**Selection of a crystal by volume per atom from crystals that contain iron**

Calculations with vdW-DF-C09 in SIESTA were made for one candidate after another, to find among 10 crystals that contain iron one with a volume per atom of 19.838 Å³ within 0.400 Å³.

The candidates and their known values of mean atomic mass were as follows.

```
candidate          mean atomic mass (u)
Fe5Si3 (P6_3/mcm)                 45.44
FeSb2 (Pnnm)                      99.79
Fe3Co (P4/mmm)                    56.62
MgFe2O4 (Cmcm)                    28.57
Mn3Fe3Sn2 (P-6m2)                 71.22
VFeO4 (Cmmm)                      28.46
Y3Sc3FeSb2 (Amm2)                 77.88
FePS3 (C2/m)                      36.60
ScFeGe (P-62m)                    57.81
Ti2FeSeS3 (Cm)                    46.68
```

Earlier results for crystals that contain iron had shown that those with a higher mean atomic mass mostly had a larger volume per atom. This guided the choice of candidates. First, Mn3Fe3Sn2 was calculated, giving 13.299 Å³. This was too low, so a crystal with a higher mean atomic mass came next: FeSb2, with 99.79 u. It gave 19.786 Å³. This crystal was the one sought, and no further candidates were examined.